The search is for a crystal among 13 crystals of space group Cm whose maximum zone-centre phonon frequency without LO shift is 414.65 cm⁻¹, within 9.00 cm⁻¹. Candidates are calculated one at a time with LDA in CP2K 2026.2. The search can draw on the mean atomic mass of each candidate, already known and given in the table below.

```
candidate   mean atomic mass (u)
ZnInCuSe3                  80.11
BiSbSe3                   113.53
AlCuBr2Cl2                 53.54
Sc2GaInS6                  46.68
Hg4Se3S                   133.92
Sc2AlGaO6                  28.26
Al2GaSb2As                 73.69
Ge2SnS3                    60.02
Sb4TeSe5                  100.95
Si4GeSn3                   67.64
Ga3InSb3As                 95.52
ZnHgSe2                   105.98
ZnGaCuSe3                  72.59
```

Among crystals of space group Cm, a higher mean atomic mass has mostly gone together with a lower maximum zone-centre phonon frequency without LO shift in earlier results, and the choice of candidates follows this trend.

BiSbSe3 is taken first, with a result of 205.02 cm⁻¹. Since the value is too low, Al2GaSb2As is chosen next for its lower mean atomic mass of 73.69 u. It yields 347.48 cm⁻¹. A straight line through the last two results suggests a mean atomic mass near 54.91 u. AlCuBr2Cl2, at 53.54 u, is the nearest remaining candidate and yields 373.08 cm⁻¹. This is too low, so a crystal with a lower mean atomic mass comes next: Sc2GaInS6, with a mean atomic mass of 46.68 u. It gives 416.30 cm⁻¹. It is thus the crystal that was looked for.